## Which biaxial strain in the (001) plane gives Pt (fcc) the strain normal to the plane we want

The question is at which biaxial strain in the (001) plane the strain normal to the plane of Pt (fcc) reaches 4.149 %, within 0.400 %. I answer it with PBEsol calculations in the unnamed plane-wave code. The available runs cover -3, -1.5, +1.5 and +3 %, with nothing in between.

I start at +1.5 % and get -2.198 %. At this point the result is too low, and a crystal that is stretched in a plane usually gets thinner across it. That points to -1.5 %, and the run there gives 2.162 %. Going by a straight line through the last two points, the target lies at about -2.9 %. So I take -3 %, the nearest setting, which gives 4.193 %. This lies within the tolerance, so I stop the search.

The table below lists all the runs I describe above, in the order I ran them.

\begin{tabular}{lr}
\hline
strain (\%) & normal strain (\%) \\
\hline
1.5 & -2.198 \\
-1.5 & 2.162 \\
-3 & 4.193 \\
\hline
\end{tabular}